### Finding the biaxial strain in the (0001) plane that gives InAs (wurtzite) a chosen volume per atom

At which biaxial strain in the (0001) plane does the volume per atom of InAs (wurtzite) come to 28.4 Å³, within 0.1 Å³? I used PBE calculations in VASP 6.6.1 to find out. My runs can be set up at -4.5, -3, -1.5 and 0 % and nowhere else.

I started at −1.5 %, which gives 29.0 Å³. The current value is too high. From physics, stretching a crystal usually gives it more volume. The next setting is therefore −3 %, and there the value is 28.4 Å³. This is within the tolerance, so I ended the search here.